The question is which of 15 crystals of three elements has a volume per atom of 30.802 Å³, within 0.700 Å³. The volume per atom is calculated for one candidate at a time with PBE in GPAW.

The table below lists the mean atomic mass of each candidate, which is known in advance.

| candidate | mean atomic mass (u) |
|---|---|
| AlGa3S6 (Cm) | 42.9 |
| PdRuGe (P4/nmm) | 93.4 |
| Cd2TeS (P-4m2) | 96.1 |
| Hf2PbC (P6_3/mmc) | 144.0 |
| VFe2Si (Heusler) | 47.7 |
| Ti2MnMo (P2/m) | 61.7 |
| GaIn2As3 (Imm2) | 87.4 |
| LiGa2Pd (Heusler) | 63.2 |
| Ca2FeH6 (Fm-3m) | 15.8 |
| GeSnO4 (I4_1md) | 42.6 |
| Al2TeO6 (P4_2/mnm) | 30.8 |
| Si6GeSn (R3m) | 45.0 |
| Al3InN4 (C2/m) | 31.5 |
| Ta2MoC3 (I4/mmm) | 82.3 |
| Hg2AsF (P-6m2) | 123.8 |

Among crystals of three elements, the earlier results show a trend: a higher mean atomic mass mostly comes with a larger volume per atom. This tells us where to look.

I started with GaIn2As3, whose volume per atom comes out as 27.509 Å³. That is too low, so the next candidate should have a higher mean atomic mass: Cd2TeS, with 96.1 u. It gives 30.599 Å³. So this is the one, and the search ends after two runs.